The task is to find the biaxial strain in the (0001) plane that puts the mean nearest-neighbour distance of Ti4ZnPbN2 (P-6m2) at 2.3103 Å, with a tolerance of 0.0005 Å. We calculate with CHGNet 0.3.0, using the chgnet package. The available settings are -0.8, 0, +0.8 and +1.6 %. There are no runs at any other setting.

At +0.8 %, the result is 2.3145 Å.

Current value: too high. The physics says that stretching a crystal usually moves its atoms apart, so the next setting is 0 %, and it yields 2.3105 Å.

Inside the tolerance. The search finishes after two runs.